Among 12 crystals that contain lanthanum, we look for one with a formation energy of -0.790 eV/atom, to within 0.100 eV/atom. Candidates are calculated one after another with SevenNet-0 in SevenNet. The mean atomic mass is already known for each candidate and is listed below.

```
candidate     structure  mean atomic mass (u)
La8TeSe2SO8        C2/m                    78
La5Bi3         P6_3/mcm                   165
La2BC3             Amm2                    54
La3Y3Nb2O14          Pm                    50
La3LuO6             R-3                    69
La2ScAlO6          I4/m                    45
LaScO3              R3c                    46
CaLa2Cu2O6       I4/mmm                    49
La2AgSi3Ge3        Amm2                    76
LaPd3        Cu3Au type                   115
KLaSn2O6         P4/mmm                    51
LaErAsP             R3m                   103
```

Within crystals that contain lanthanum, earlier results show that candidates with a higher mean atomic mass mostly have a higher formation energy. The next candidate is chosen accordingly.

For LaErAsP, the first candidate, the calculated formation energy is -1.559 eV/atom.

Too low. Next is a crystal with a higher mean atomic mass, namely LaPd3 (115 u), which gives -0.794 eV/atom.

This crystal meets the target -0.790 eV/atom within the tolerance, so it is the one sought. The search ends after two runs.